## Searching crystals of the CsCl type for a chosen degree of spin polarisation near the Fermi level

In this example we search among 9 crystals of the CsCl type. The goal is a degree of spin polarisation near the Fermi level of 25.05 %, within 2.00 %. We run PW91 calculations in GPAW, one candidate after another. We already know the volume per atom for every candidate from earlier calculations. Here they are.

| candidate | volume per atom (Å³) |
|---|---|
| TiCu | 14.67 |
| CoPt | 13.75 |
| HfCo | 15.83 |
| TiAu | 17.57 |
| FeCo | 11.56 |
| CoGe | 12.59 |
| MnZn | 13.32 |
| CoSi | 10.92 |
| TiCo | 13.24 |

The volume per atom is a good guide here. For crystals of the CsCl type, earlier results show that a larger volume per atom mostly means a lower degree of spin polarisation near the Fermi level. We choose candidates with this in mind.

The search starts at CoPt. There the degree of spin polarisation near the Fermi level is 85.91 %. This result is too high. So we pick a crystal with a larger volume per atom. We choose TiAu, whose volume per atom is 17.57 Å³. It gives 25.20 %. The result for TiAu is 25.20 %. That lies within the tolerance. The search ends here.